Target: a volume per atom of 18.80 Å³ for TaMo3TeS7 (Cm), with a tolerance of 0.03 Å³. The setting to vary is the biaxial strain in the (100) plane, and the calculations use r2SCAN+D3(BJ) in VASP 6.6.1. The settings available for the runs are -1.5, -1, -0.5 and 0 %, and no others.

Run one is at −0.5 %. It gives 19.02 Å³.

The value so far is too high. Since stretching a crystal usually gives it more volume, we move to −1.5 %, which gives 18.70 Å³.

A linear estimate based on the last two runs gives −1.19 %. Next is −1 %, the closest available setting, with a result of 18.86 Å³.

The search stops here. The results for −1.5 % and −1 %, adjacent settings, enclose the target of 18.80 Å³, but neither is close enough. We record −1 %, with 18.86 Å³, as the closest, and estimate by linear interpolation that the target would be reached at about −1.19 %.